# Tl2SnTe3 (C2/m): setting the strain normal to the plane by varying the biaxial strain in the (001) plane

At which biaxial strain in the (001) plane does the strain normal to the plane of Tl2SnTe3 (C2/m) come to -1.7 %, within 0.2 %? This was determined from rev-vdW-DF2 calculations in VASP. Calculations can be carried out at -2.4, -1.2, +1.2 and +2.4 % only.

A first calculation was made at -2.4 %, giving 1.9 %. The value so far is too high. Since a crystal that is stretched in a plane usually gets thinner across it, the next run uses -1.2 %, which gives 0.9 %. A straight line through the last two runs reaches the target at about +1.9 %. The nearest available setting is +2.4 %, which gives -1.7 %. This meets the target: at +2.4 %, -1.7 % is obtained, after three runs in total.